We want to find the biaxial strain in the (0001) plane at which the volume per atom of Sb2TeSeS (R3m) reaches 27.78 Å³, within 0.03 Å³. To answer this, we run PET-MAD-S 1.6+D3(BJ) calculations in UPET 0.3.1. For this question, results are available only for -2.25, -1.5, -0.75 and 0 %.

Our starting point is 0 %. There the result is 27.86 Å³.

The result is too high. Physics helps with the next choice here: stretching a crystal usually gives it more volume. Following this, we move to -0.75 %, which gives 27.72 Å³. Since the neighbouring settings -0.75 % and 0 % give results on either side of the target of 27.78 Å³, and both fall outside the tolerance, the search cannot succeed with the settings available. The nearer result belongs to -0.75 %, at 27.72 Å³. Linear interpolation between the two suggests a setting of about -0.43 %.